## Search for a given band gap among crystals of space group P3_121

Among 9 crystals of space group P3_121, the one sought has a band gap of 3.5 eV, allowing 0.2 eV. Its band gap is obtained candidate by candidate with LDA in VASP.

Below, the volume per atom of each candidate is given as found in earlier calculations.

```
candidate	volume per atom (Å³)
SiO2	12.3
AlPO4	12.5
GaNO4	9.6
Se	23.0
GaPO4	12.3
BPO4	9.4
HfO2	23.8
Te	31.4
TiO2	19.3
```

Earlier results for crystals of space group P3_121 show that those with a larger volume per atom mostly have a smaller band gap. This guides the choice among the candidates.

Starting with GaPO4 gives 4.7 eV. Since the result exceeds the target, AlPO4 follows, its volume per atom being larger at 12.5 Å³. The result is 5.7 eV. Against expectation, the result for AlPO4 moves away from the target, so volume per atom is not the only influence. With the result too high, TiO2 is chosen for its larger volume per atom of 19.3 Å³. It returns 3.4 eV. Here the crystal that was looked for is found, and no further candidates are needed.